The question is which of 10 crystals of three elements has a maximum zone-centre phonon frequency without LO shift of 391.14 cm⁻¹, to within 20.00 cm⁻¹. The maximum zone-centre phonon frequency without LO shift is calculated for one candidate at a time with VASP 6.6.1 at the PBEsol level. The following table lists the known mean atomic mass of all candidates.

```
candidate  structure  mean atomic mass (u)
LaIrSi3         I4mm                    83
Ga3Sb2As       I-4m2                    88
HgAl2Se4         I-4                    81
Ta3VC4         Pm-3m                    80
Ca3Te2Se       P-6m2                    76
Cs2IBr        P4/mmm                   118
LiIn2Pd      Heusler                    86
ZnWN2       P6_3/mmc                    69
Ga2HgSe4         I-4                    94
In3P2N          Imm2                    70
```

In earlier results for crystals of three elements, the mean atomic masses and maximum zone-centre phonon frequencies without LO shift have mostly moved in opposite directions, a higher mean atomic mass usually meaning a lower maximum zone-centre phonon frequency without LO shift. The selection follows this pattern.

Starting with Ga2HgSe4, one obtains a maximum zone-centre phonon frequency without LO shift of 254.34 cm⁻¹.

Being too low, the result points towards a lower mean atomic mass. The choice falls on LaIrSi3 (83 u), which gives 386.45 cm⁻¹.

As the value lies within the tolerance of the target, this crystal is the one sought, found after two runs.